Density of Si2Ge3Sn (P3m1) as a function of biaxial strain in the (0001) plane

Target: density of Si2Ge3Sn (P3m1) at 4.521 g/cm³ ± 0.006 g/cm³. Variable: biaxial strain in the (0001) plane. Method r2SCAN, program VASP 6.6.1. Runs are available only at -0.5, 0, +0.5 and +1 %.

Initial setting −0.5 %, result 4.636 g/cm³.

The result is too high, and stretching a crystal usually lowers its density. That points to +0.5 %, which was run next and gives 4.561 g/cm³.

Estimate by straight line: +1.03 %. Next run at +1 %: 4.524 g/cm³.

The result is close enough to 4.521 g/cm³. Search ends.